Among 13 crystals that contain indium, one with a mean nearest-neighbour distance of 2.6248 Å, within 0.0400 Å, was sought. Candidates were calculated one after another with PET-MAD-S 1.6 in UPET. The candidates and their known mean atomic masses are listed below.

```json
[
  {"candidate": "V5In (Cmmm)", "mean atomic mass (u)": 62},
  {"candidate": "LuIn2Si (P4/mmm)", "mean atomic mass (u)": 108},
  {"candidate": "InAlN2 (Pmc2_1)", "mean atomic mass (u)": 42},
  {"candidate": "La4MgIn3Ag8 (Pm-3m)", "mean atomic mass (u)": 112},
  {"candidate": "AlGa3InP5 (R3m)", "mean atomic mass (u)": 51},
  {"candidate": "GaIn3As2P2 (Cm)", "mean atomic mass (u)": 78},
  {"candidate": "YSc2InN4 (Cm)", "mean atomic mass (u)": 44},
  {"candidate": "Al2In (Cmcm)", "mean atomic mass (u)": 56},
  {"candidate": "Sc3InC (Pm-3m)", "mean atomic mass (u)": 52},
  {"candidate": "NbInS4 (R-3m)", "mean atomic mass (u)": 56},
  {"candidate": "InAgSn (half-Heusler)", "mean atomic mass (u)": 114},
  {"candidate": "In4SbP3 (P-43m)", "mean atomic mass (u)": 84},
  {"candidate": "GaIn4BN6 (Cm)", "mean atomic mass (u)": 52}
]
```

The search drew on earlier results for crystals that contain indium, in which a higher mean atomic mass mostly coincided with a larger mean nearest-neighbour distance.

The first calculation, for AlGa3InP5, returned 2.3756 Å. Too low. A higher mean atomic mass was sought, and V5In, at 62 u, gave 2.5326 Å. The result lay below the target. The next candidate, In4SbP3, had a higher mean atomic mass (84 u) and gave 2.6059 Å. The match was found here, after three runs.